## Crystals that contain sulfur: finding a crystal by its density

Here the target is a density of 7.368 g/cm³, within 0.200 g/cm³. There are 9 crystals that contain sulfur to choose from. We work through them one at a time with PET-OMat-S in UPET 0.3.1. The mean atomic mass of each candidate is known in advance. Here it is.

| candidate | structure | mean atomic mass (u) |
|---|---|---|
| HfS | WC type | 105.3 |
| Zn4Hg2Te4SeS | C2 | 107.0 |
| GaCuHg2S4 | I-4 | 82.8 |
| TiNbS4 | Cmmm | 44.8 |
| ZnCu2SnSe3S | P1 | 72.5 |
| Pb4Te2SeS | C2/m | 149.4 |
| Na5LiS3 | Imm2 | 24.2 |
| Zn6Cd2TeSeS6 | Pm | 63.5 |
| BaVS3 | P6_3/mmc | 56.9 |

Earlier work on crystals that contain sulfur helps here. In those crystals, the density mostly rises as the mean atomic mass rises. So we pick candidates accordingly.

We begin with Na5LiS3. It gives 1.800 g/cm³. The value falls short. We choose HfS next, since its mean atomic mass, 105.3 u, is higher. It gives 10.204 g/cm³. A straight line through the last two results puts the target at a mean atomic mass of about 77.9 u. Of the candidates left, GaCuHg2S4 comes nearest, at 82.8 u, and it gave 6.068 g/cm³. No match, then. The mean atomic mass of the wanted crystal ought to lie between 82.8 u and 105.3 u. That follows from the results and from the rule that guided the search. Yet none of the remaining candidates has a mean atomic mass in that range. The best result was for GaCuHg2S4: 6.068 g/cm³.